### The elastic constant C13 of crystals that contain scandium and the search for a target value

The aim is to find which of 12 crystals that contain scandium has an elastic constant C13 of 112 GPa, within 3 GPa. The elastic constant C13 is calculated for one candidate at a time, with LDA in the unnamed plane-wave code.

Earlier calculations give the volume per atom of every candidate. These values are collected in the table below.

| candidate | structure | volume per atom (Å³) |
|---|---|---|
| Y2ScGaN4 | R-3m | 11.95 |
| Sc2AlInO6 | R3 | 10.65 |
| MgSc4Al2Cd | R-3m | 19.46 |
| ScAlGa2S6 | R3 | 18.03 |
| Sc3In2N5 | R-3m | 11.40 |
| ScPO4 | I-4 | 21.18 |
| Sc2CdSnO6 | P-6m2 | 12.64 |
| Sc2AlCo | P4/mmm | 16.17 |
| ScAl2GaO6 | R3 | 9.29 |
| Sc2SeO2 | I-4m2 | 15.41 |
| Y2ScAlN4 | R-3m | 11.72 |
| ScInN2 | P3m1 | 14.11 |

Within crystals that contain scandium, earlier results show a trend. Those whose volume per atom is larger mostly have an elastic constant C13 that is lower. This trend guides which candidate is taken next. The first calculation is for ScPO4. It yields an elastic constant C13 of 91 GPa. A result that is too low calls for a smaller volume per atom. The candidate ScAlGa2S6 has 18.03 Å³. It yields 64 GPa. With ScAlGa2S6, the search moved away from the target despite the rule of thumb. The volume per atom is only part of the picture. Since the result is too low, Y2ScGaN4 is chosen next for its smaller volume per atom of 11.95 Å³. It yields 108 GPa. Line through the last two results: volume per atom ≈ 11.40 Å³. Nearest candidate left is Sc3In2N5 at 11.40 Å³. It gives 113 GPa. The result meets the target of 112 GPa within the tolerance. This crystal is the one sought, and the search ends after four runs.